## Step by step: screening films that contain tellurium for their electron affinity

Our question: among 12 films that contain tellurium, which one has an electron affinity of 4.079 eV, to within 0.050 eV? Each candidate is calculated separately with HISS in the unnamed plane-wave code. The structures used here were relaxed beforehand with PBEsol, another method. Earlier calculations give the band gap for every candidate, as shown in the following table.

<table>
<tr><th>candidate</th><th>crystal structure</th><th>film</th><th>band gap (eV)</th></tr>
<tr><td>Mg5Zn5Te6S4(110)</td><td>–</td><td>11 Å, S at the surface</td><td>2.78</td></tr>
<tr><td>RhAsTe(001)</td><td>–</td><td>12 Å, As at the surface</td><td>0.76</td></tr>
<tr><td>Mg5Zn5Te6Se4(110)</td><td>–</td><td>11 Å, Se at the surface</td><td>2.97</td></tr>
<tr><td>Rh4As3PTe4(001)</td><td>–</td><td>12 Å, P at the surface</td><td>0.71</td></tr>
<tr><td>Rh4SbAs3Te4(001)</td><td>–</td><td>12 Å, Sb at the surface</td><td>0.80</td></tr>
<tr><td>MgZnTe2(110)</td><td>–</td><td>11 Å, Te at the surface</td><td>3.08</td></tr>
<tr><td>ZrInAgTe3(010)</td><td>P2_1/m</td><td>8.2 Å</td><td>1.23</td></tr>
<tr><td>Rh4BiAs3Te4(001)</td><td>–</td><td>12 Å, Bi at the surface</td><td>0.63</td></tr>
<tr><td>Hg2Pb3Te5(11-20)</td><td>–</td><td>11 Å, Hg at the surface</td><td>0.76</td></tr>
<tr><td>TeO2(101)</td><td>P4_12_12</td><td>8.1 Å</td><td>3.99</td></tr>
<tr><td>Ge2Pb3Te5(11-20)</td><td>–</td><td>11 Å, Ge at the surface</td><td>0.44</td></tr>
<tr><td>Ag6TeO6(11-20)</td><td>R-3</td><td>10.3 Å</td><td>1.99</td></tr>
</table>

A useful pattern from earlier results: among films that contain tellurium, a larger band gap mostly comes with a smaller electron affinity. We will use this as a guide.

First up is RhAsTe(001), for which we obtain 4.562 eV.

The result is above the target. Following the rule of thumb, we move to a larger band gap and choose Ag6TeO6(11-20) (1.99 eV), which gives 4.103 eV.

This is within the tolerance of the target, so this crystal is the one we were looking for.